This section follows a search through 12 crystals of space group Imm2 for a mean nearest-neighbour distance of 2.313 Å, with a tolerance of 0.030 Å, where each candidate was calculated in turn with PET-OMAD-S in UPET 0.3.1.

The candidates are listed below together with their mean atomic mass, known in advance.

| candidate | mean atomic mass (u) |
|---|---|
| Ga2InP3 | 57.86 |
| HfTaN2 | 96.86 |
| TiWAsP | 84.40 |
| Cu2SnS3 | 57.00 |
| Ir3Ru | 169.43 |
| Si3Sn2 | 64.33 |
| GaIn2N3 | 56.90 |
| Al3GaInAs5 | 64.01 |
| ZnCd4Se3S2 | 81.61 |
| Al2GaAsP2 | 43.43 |
| LaYAl2O6 | 37.78 |
| La2AlPtSn2 | 122.88 |

For crystals of space group Imm2, previous results indicate that the mean nearest-neighbour distance is mostly larger when the mean atomic mass is higher, and the search made use of this. The search begins with ZnCd4Se3S2, which gives a mean nearest-neighbour distance of 2.480 Å. The value is too high, which points to a crystal with a lower mean atomic mass, and GaIn2N3, whose mean atomic mass is 56.90 u, yields 2.021 Å. Drawing a straight line through the last two points gives a mean atomic mass of roughly 72.62 u for the target, and the nearest remaining candidate, Si3Sn2 (64.33 u), yields 2.508 Å. To bring the value down, the search moves to a lower mean atomic mass and takes Cu2SnS3 (57.00 u), which gives 2.296 Å. That matches 2.313 Å within the tolerance, so this crystal is the one being looked for.